We look for the strain along [001] under uniaxial stress that brings the density of NbMnC (Pnc2) to 7.53 g/cm³ within 0.01 g/cm³, calculating with PBEsol in the unnamed code. Calculations are available only at the following settings: 0, +1.2, +2.4 and +3.6 %.

A first calculation at 0 % returns 7.63 g/cm³.

The value so far is too high. Since stretching a crystal usually lowers its density, the next run moves to +2.4 %, which gives 7.53 g/cm³. This value satisfies the tolerance, so the protocol stops at this point.